**Strain along [1-100] under uniaxial stress as a route to a target volume per atom in TaS2 (CdI2 type)**

Calculations with PBE+D3(BJ) in the unnamed code are used to find the strain along [1-100] under uniaxial stress at which TaS2 (CdI2 type) has a volume per atom of 18.554 Å³. A deviation of up to 0.010 Å³ is accepted. Runs can only be done at -1, -0.5, 0, +0.5 and +1 %.

The search starts at 0 %. The result is 18.487 Å³. So far the result is too low. It is known that stretching a crystal usually gives it more volume. This points to +0.5 % as the next setting, which gives 18.550 Å³. That lies within the tolerance around the target of 18.554 Å³. The search stops here.